Using SevenNet-l3i5 in SevenNet 0.13.0, we calculate the maximum zone-centre phonon frequency without LO shift of GaSb (zinc blende) at several settings of the biaxial strain in the (001) plane, looking for the one that gives 173.1 cm⁻¹ within 0.5 cm⁻¹. Runs are available at -2, -1, 0, +1 and +2 % and at no other settings.

Our starting point is 0 %, which gives 175.2 cm⁻¹.

Since the value is too high and one run gives no direction, we probe at -2 %. This gives 181.1 cm⁻¹.

A linear estimate from the last two runs points to about +0.7 %. The nearest setting available is +1 %, and there the result is 173.1 cm⁻¹.

We are now close enough to the target of 173.1 cm⁻¹, and the search is complete after three runs.